Among 13 films with (11-20) faces that contain bismuth, we search for a work function of 4.402 eV, with a tolerance of 0.040 eV. The work function is calculated for one candidate after another, with PBEsol in VASP. The following table gives the mean nearest-neighbour distance of every candidate, taken from earlier calculations.

| candidate | crystal structure | film | mean nearest-neighbour distance (Å) |
|---|---|---|---|
| ZnSiBiAs(11-20) | R3m | 6.2 Å | 2.4413 |
| Mg3Bi2(11-20) | P-3m1 | 9.3 Å | 2.9189 |
| Lu2BiP(11-20) | R-3m | 6.0 Å | 2.7936 |
| ZnInNiBi(11-20) | P3m1 | 6.4 Å | 2.5365 |
| SrHfBiSb(11-20) | R3m | 6.4 Å | 2.9651 |
| BiSbTe(11-20) | P3m1 | 4.4 Å | 2.8971 |
| Mg3Zn2Bi5(11-20) | – | 9 Å, Zn at the surface | 2.9405 |
| CuAuSnBi(11-20) | P3m1 | 8.7 Å | 2.6576 |
| NiPdBi2(11-20) | P-3m1 | 8.4 Å | 2.6398 |
| MgTiNi2Bi2(11-20) | R3m | 6.4 Å | 2.5161 |
| Ga2AuBi3(11-20) | P6/mmm | 5.4 Å | 2.7945 |
| Bi4Te2Se(11-20) | R-3m | 4.4 Å | 2.8929 |
| La2BiSb(11-20) | R-3m | 9.2 Å | 3.1505 |

For films with (11-20) faces that contain bismuth, earlier results show that the mean nearest-neighbour distance and the work function mostly move in opposite ways. So a larger mean nearest-neighbour distance points to a smaller work function. I chose candidates with this in mind.

Our first candidate is Mg3Bi2(11-20), with a calculated work function of 4.104 eV. Since the result is too low, we look for a smaller mean nearest-neighbour distance. Lu2BiP(11-20) has 2.7936 Å. Its result is 4.069 eV. With Lu2BiP(11-20), we got further from the target. This does not fit the rule of thumb. The mean nearest-neighbour distance is only part of the story. The search continues. Since the result is too low, we look for a smaller mean nearest-neighbour distance. NiPdBi2(11-20) has 2.6398 Å. Its result is 4.398 eV. The value is close enough to 4.402 eV. This crystal is the answer.